## Finding the biaxial strain in the (010) plane at which WSiGe (C2/m) reaches a set strain normal to the plane

Target: a strain normal to the plane of -0.944 % for WSiGe (C2/m), with a tolerance of 0.100 %. The setting to vary is the biaxial strain in the (010) plane, and the calculations use PBEsol in GPAW 26.7.0. We can only run the calculations at -2.4, -1.2, +1.2 and +2.4 %.

Run one is at +2.4 %. It gives -1.336 %.

The value so far is too low. Since a crystal that is stretched in a plane usually gets thinner across it, we move to +1.2 %, which gives -0.665 %.

No setting meets the tolerance. The target -0.944 % falls between +1.2 % and +2.4 %, two neighbouring settings, and the closer of the two is +1.2 % at -0.665 %. Interpolating linearly between them gives about +1.7 %.